The question is what biaxial strain in the (001) plane brings the strain normal to the plane of LiScCoH5 (P4/nmm) to 1.40 %, give or take 0.10 %. It is settled by PBE calculations in GPAW. Calculations are limited to -3, -1.5, +1.5 and +3 %.

First run at +3 %: the result is -1.19 %. The value so far is too low. Since a crystal that is stretched in a plane usually gets thinner across it, the next setting is +1.5 %, on the side this points to. It gives -0.62 %.

A straight line through the last two runs reaches the target at about -3.8 %. The nearest available setting, -3 %, gives 1.37 %. That meets the target of 1.40 % within the tolerance, so no further runs are needed.

Each run is listed below in the order it was done.

| strain (%) | normal strain (%) |
|---|---|
| 3 | -1.19 |
| 1.5 | -0.62 |
| -3 | 1.37 |